We look for a mean nearest-neighbour distance of 2.55 Å, within 0.04 Å, among 12 crystals of space group Pnnm. Each candidate is calculated separately. The method is WC, the program SIESTA.

The known values of the mean atomic mass are these:

```json
[
  {"candidate": "Zr2CN", "mean atomic mass (u)": 52},
  {"candidate": "FeB4", "mean atomic mass (u)": 20},
  {"candidate": "Ti2CN", "mean atomic mass (u)": 30},
  {"candidate": "Hf2CN", "mean atomic mass (u)": 96},
  {"candidate": "FeAs2", "mean atomic mass (u)": 69},
  {"candidate": "CrB4", "mean atomic mass (u)": 19},
  {"candidate": "NiCuSn2", "mean atomic mass (u)": 90},
  {"candidate": "InTe", "mean atomic mass (u)": 121},
  {"candidate": "CuAuSn2", "mean atomic mass (u)": 124},
  {"candidate": "FeTe2", "mean atomic mass (u)": 104},
  {"candidate": "InSe", "mean atomic mass (u)": 97},
  {"candidate": "RuB4", "mean atomic mass (u)": 29}
]
```

Earlier results for crystals of space group Pnnm show a pattern. Those with a higher mean atomic mass mostly have a larger mean nearest-neighbour distance. We use this to choose the next candidate. The search begins with CuAuSn2, which gives 2.68 Å. The value is above the target. Next comes FeTe2, whose mean atomic mass is lower at 104 u. The result is 2.54 Å. This crystal meets the target of 2.55 Å. The search ends after two runs.